The question for this entry: at which share of Y replaced by Sc does the mean nearest-neighbour distance of YB2 (P6/mmm) reach 2.0572 Å, within 0.0010 Å? We answer it with r2SCAN calculations in VASP. The setup allows runs at 0, 25, 50, 75 and 100 % and at nothing in between.

Starting point: 0 %, which gives 2.1741 Å. Because the first run already used an extreme setting and its value was too high, the search can only move in one direction. We tried 50 % next, which gives 2.0868 Å. The linear estimate from the two latest results is about 67 %. At 75 %, the nearest available setting, the result is 2.0579 Å. That meets the target of 2.0572 Å within the tolerance, so no further runs are needed.